## A target density of states near the Fermi level among crystals of space group P-4m2

Which of 13 crystals of space group P-4m2 has a density of states near the Fermi level of 0.84 states/eV per atom, within 0.03 states/eV per atom, is determined by calculating the density of states near the Fermi level for one candidate at a time with PBE in VASP 6.6.1. The table below lists the volume per atom of each candidate, taken from earlier calculations.

| candidate | volume per atom (Å³) |
|---|---|
| RbGaCuN2 | 18.0 |
| HfSiGe2 | 25.3 |
| InBAs2 | 20.9 |
| Ti3C2F | 11.7 |
| Fe2CuAuP2 | 13.9 |
| Ti2Co3Rh3 | 12.9 |
| W7Mo | 16.4 |
| TiAlN2 | 11.5 |
| Zr3Ti3In2C2 | 17.3 |
| La2CuAgSb4 | 26.1 |
| KLiMoN2 | 16.7 |
| SiGe2Sn | 25.7 |
| AlInAs2N4 | 14.0 |

The choice is guided by earlier results for crystals of space group P-4m2, in which a larger volume per atom mostly came with a lower density of states near the Fermi level.

The density of states near the Fermi level of SiGe2Sn, taken first, comes out as 0.03 states/eV per atom. A smaller volume per atom is sought because the last value is too low. The candidate Fe2CuAuP2 (13.9 Å³) is taken and gives 0.86 states/eV per atom. This crystal is therefore the one sought, and the search ends after two runs.